Among 11 crystals that contain fluorine, one with a transverse speed of sound of 2.200 km/s ± 0.060 km/s is to be found. PET-OMAD-S calculations in UPET are made for one candidate at a time.

Already available for all candidates is the mean atomic mass, as listed below.

```
candidate  structure  mean atomic mass (u)
BaPb3F8        Pm-3m                 75.91
PbBrF         P4/nmm                102.03
CsRbF2        P4/mmm                 64.09
NaTl2RhF6      Fm-3m                 64.86
Li3HF2          C2/c                  9.97
NaAsF6         Fm-3m                 26.49
AgHF2           R-3m                 36.72
SrZnAsF       P4/nmm                 61.73
Cs2NaScF6      Fm-3m                 44.78
Ba3SrF8        Pm-3m                 54.30
HgF2        fluorite                 79.53
```

For crystals that contain fluorine, earlier results indicate that the transverse speed of sound is mostly lower when the mean atomic mass is higher. This trend was applied when selecting candidates. The first candidate is CsRbF2, for which 1.702 km/s is obtained. Too low a value is found, so the search moves to a lower mean atomic mass. For Ba3SrF8, with 54.30 u, 2.224 km/s is obtained. This crystal is therefore the one that was sought, and the search ends after two runs.